The pressure at which HfAl2PbO6 (I-42m) has a mean nearest-neighbour distance of 1.9840 Å (tolerance 0.0020 Å) is determined from a series of PBEsol calculations with GPAW 26.7.0. Calculations are available only at 0, 5, 10 and 20 GPa.

Run 1: 0 GPa, result 1.9968 Å.

It is known that pressure usually brings the atoms closer together. As the value so far is too high, the search continued with 5 GPa. The result was 1.9830 Å.

The deviation from the target 1.9840 Å is within the tolerance, so the search stops here.